**A search over films that contain tin for a given surface energy**

Among 13 films that contain tin, one is sought with a surface energy of 1.674 J/m², within 0.040 J/m². Since each surface energy must be calculated with MACE-MPA-0 in MACE, the candidates are taken one by one. Earlier calculations give the mean nearest-neighbour distance for each candidate, as shown below.

```
candidate,crystal structure,film,mean nearest-neighbour distance (Å)
SnPb4S5(010),Immm,11.6 Å,2.69
InSn(110),P4/mmm,7.0 Å,3.26
NiCu2Sn(001),Cmcm,8.7 Å,2.60
CdSnP2(110),I-42d,4.2 Å,2.53
ZnSnSb2(11-20),R3m,8.9 Å,2.72
Li2SnN2(10-11),P-3m1,10.0 Å,2.02
AuPdSn8(010),C222,11.5 Å,2.82
TiSnO4(100),Pmn2_1,4.6 Å,1.87
Cs2SnCl6(111),Fm-3m,6.2 Å,2.74
CsKSnCl6(110),F-43m,3.7 Å,2.68
CdCu2Sn(11-20),P-6m2,8.4 Å,2.60
IrSn2(111),fluorite,11.0 Å,2.76
Mg3Sn(0001),P6_3/mmc,5.2 Å,3.15
```

In earlier results for films that contain tin, the mean nearest-neighbour distance and the surface energy mostly move in opposite directions: a larger mean nearest-neighbour distance goes with a lower surface energy. This is used to select the next candidate.

Starting with Li2SnN2(10-11), the surface energy is found to be 1.093 J/m².

The value is below the target, which points to a smaller mean nearest-neighbour distance. Accordingly, TiSnO4(100) (mean nearest-neighbour distance 1.87 Å) is calculated and gives 1.674 J/m².

This crystal is therefore the one that was sought, and the search ends here.